A search over the share of Ni replaced by Cu for a given lattice parameter c of In2NiAgAu (P3m1)

The exercise asked at which share of Ni replaced by Cu the lattice parameter c of In2NiAgAu (P3m1) reached 5.5456 Å, within 0.0030 Å. Calculations with PET-OMat-S in UPET were used to answer it. Runs could be carried out only at 0, 33.3, 66.7 and 100 %, so the search was restricted to these settings.

We began at 33.3 % and obtained 5.5610 Å. As the first value was too high and its trend unknown, a second run was made at 100 %, which gave 5.5963 Å.

Treating the last two results as lying on a straight line gave an estimate of about 4 %, so the next run was made at 0 %, yielding 5.5451 Å. The result was close enough to 5.5456 Å, within the tolerance, and the search stopped here.